Finding the biaxial strain in the (001) plane that gives GaAs (zinc blende) a wanted volume per atom

Question: at what biaxial strain in the (001) plane is the volume per atom of GaAs (zinc blende) equal to 22.09 Å³, within 0.04 Å³? Method: r2SCAN+D3(BJ) calculations with GPAW. Keep in mind that runs can be done at -3, -2, -1 and 0 % and nowhere in between.

At 0 %, the first result is 22.58 Å³. Because stretching a crystal usually gives it more volume, a value that is too high points to −1 %. That run gives 22.33 Å³. From the last two runs, a linear estimate puts the target at about −2.0 %. At −2 %, the nearest available setting, the result is 22.07 Å³. That is close enough to the target of 22.09 Å³, and we are done after three runs.